Finding a crystal with a target band gap among crystals of space group P6_3mc

The task is to pick, from 10 crystals of space group P6_3mc, a crystal whose band gap is 1.389 eV, within 0.040 eV. The band gap is computed with HSE06 in PySCF 2.15.1, one candidate after another. All structures used here come from an earlier relaxation with PBE+D3(BJ).

Each candidate's mean atomic mass is known beforehand and shown below.

| candidate | mean atomic mass (u) |
|---|---|
| VSbC2 | 49.18 |
| VBiC2 | 70.99 |
| BiTeF | 118.53 |
| HfSeS | 96.51 |
| WSeS | 98.29 |
| BiTeCl | 124.01 |
| SnSeS | 76.58 |
| In2SbI | 119.58 |
| MoSeS | 68.99 |
| SnSe2 | 92.22 |

Earlier results for crystals of space group P6_3mc suggest that a higher mean atomic mass usually goes with a larger band gap, and we use that to guide the choice. Starting with VSbC2, the calculated band gap is 0.412 eV. That is too low, so the next candidate should have a higher mean atomic mass: WSeS, with 98.29 u. It gives 1.288 eV. This is too low. Going to a higher mean atomic mass leads to BiTeF, at 118.53 u, which gives 1.391 eV. So BiTeF is the answer, with 1.391 eV. In total this needed three runs.